The question was which of these 8 point defects in crystals that contain scandium reaches a maximum gap near the Fermi level of 0.956 eV, give or take 0.100 eV. I worked through them one by one with PBEsol in Quantum ESPRESSO 7.5.

Earlier calculations give the distance to the site's neighbours for each candidate, as follows:

| candidate | crystal structure | defect | mean distance to neighbours (Å) |
|---|---|---|---|
| ScGa2InN4 | Pm | C-doped, cell of 32 atoms | 2.1090 |
| Sc2AlN3 | P-3m1 | O-doped, cell of 24 atoms | 2.2014 |
| ScAl3N4 | P3m1 | Si-doped, cell of 32 atoms | 1.7996 |
| ScZnInO4 | R3m | Ga-doped, cell of 28 atoms | 1.9145 |
| La2ScAlO6 | R-3 | Cd-doped, cell of 40 atoms | 2.1481 |
| ScAlGa2N4 | P-42m | Sn-doped, cell of 32 atoms | 2.1113 |
| Sc3In2N5 | C2/m | Zn-doped, cell of 30 atoms | 2.2907 |
| Y2Sc5InN8 | Cmmm | 25% Zr | 2.2139 |

I chose with one rule in mind: for point defects in crystals that contain scandium, earlier results show the distance to the site's neighbours and the maximum gap near the Fermi level mostly move in opposite directions, so a larger distance to the site's neighbours points to a smaller maximum gap near the Fermi level.

For Si-doped ScAl3N4, my first calculation, I got 3.127 eV.

Too high. Next I took C-doped ScGa2InN4, whose distance to the site's neighbours is larger (2.1090 Å), and got 0.914 eV.

So this one fits, and I did not need to look further.